We have 11 crystals that contain gallium and want one with an effective hole mass of 0.676 mₑ, within 0.080 mₑ. The effective hole mass is calculated for one candidate at a time, with r2SCAN using VASP 6.6.1. These calculations start from structures that had been relaxed with PBE, not with the method used for the values themselves.

The following table shows the band gap of the candidates, as found in earlier calculations.

| candidate | structure | band gap (eV) |
|---|---|---|
| Li2AlGaO4 | C2/m | 5.26 |
| AlGaInP3 | Imm2 | 1.78 |
| LuAlGa2O6 | R3 | 3.96 |
| Al2GaB2N5 | R3m | 3.40 |
| AlGa5Sb3P3 | Cm | 0.43 |
| AlGaSbP | Pmm2 | 0.50 |
| Ga6SbAsP4 | Cm | 0.49 |
| Ba4TaGaO8 | C2/m | 3.50 |
| Sc2GaInO6 | R3 | 3.72 |
| Al2Ga2SbAs3 | Pm | 0.60 |
| Al3GaInN5 | R3m | 1.60 |

Since earlier results for crystals that contain gallium show that a larger band gap mostly goes with a larger effective hole mass, we can use the band gap to guide the choice.

First we calculate AlGa5Sb3P3 and obtain 0.124 mₑ. Below the target: a larger band gap is needed, and AlGaInP3, at 1.78 eV, gives 0.255 mₑ. As the value falls short of the target, a crystal with a larger band gap is chosen next. This is Al2GaB2N5, at 3.40 eV, and the result is 0.654 mₑ. This crystal therefore meets the target, and the search stops after three runs.